We seek the pressure at which the density of CaSe (rock salt) equals 4.145 g/cm³ to within 0.020 g/cm³. The calculations use PBEsol as implemented in Quantum ESPRESSO 7.5. Runs are limited to 0, 1.5, 3 and 6 GPa, and no intermediate settings are available.

We begin at 0 GPa, which gives 3.925 g/cm³.

So far the value is too low. It is known that pressure raises the density. The search therefore moves to 1.5 GPa, which gives 4.032 g/cm³.

A straight line through the last two runs reaches the target at about 3.1 GPa. The nearest available setting is 3 GPa, which gives 4.134 g/cm³.

The result is within the tolerance of the target value, so no further runs are needed.

All runs mentioned in this section appear in the table that follows, arranged in the order of their execution.

| pressure (GPa) | density (g/cm³) |
|---|---|
| 0 | 3.925 |
| 1.5 | 4.032 |
| 3 | 4.134 |